Using MACE-MPA-0 in MACE, we search for the pressure at which the mean nearest-neighbour distance of Mg2Sn (antifluorite) lies within 0.004 Å of 2.904 Å. Only the settings 0, 1, 2 and 3 GPa are open to calculation, so the search proceeds over this list alone.

Starting at 3 GPa, we find 2.877 Å. So far the value is too low. Since pressure usually brings the atoms closer together, the next setting should lie on the side that corrects this, and we therefore try 2 GPa, which gives 2.894 Å. The straight line through the two latest runs meets the target at about 1.4 GPa. Taking the nearest available setting, 1 GPa, we find 2.912 Å. No available setting meets the tolerance. The target of 2.904 Å lies between the results for the neighbouring settings 1 GPa and 2 GPa, but both miss it by too much. Of the two, 1 GPa comes closest, giving 2.912 Å, and a straight-line interpolation between them places the target at about 1.4 GPa.